### Finding the strain along [001] under uniaxial stress that gives FeNiPt2 (P4/mmm) the wanted volume per atom

I wanted to find the strain along [001] under uniaxial stress at which FeNiPt2 (P4/mmm) had a volume per atom of 13.751 Å³, to within 0.010 Å³, and ran PBE calculations in VASP 6.6.1 to find it. Only the settings -2.4, -1.2, 0, +1.2 and +2.4 % were available for runs, so I could not check anything in between.

At 0 %, the first result was 13.693 Å³. Since stretching a crystal usually gives it more volume and the current value was too low, the next run went to +1.2 %. That run gave 13.754 Å³. That matched the target of 13.751 Å³ within the tolerance, so I stopped. If one interpolates between the runs, 13.751 Å³ exactly would fall at about +1.14 %.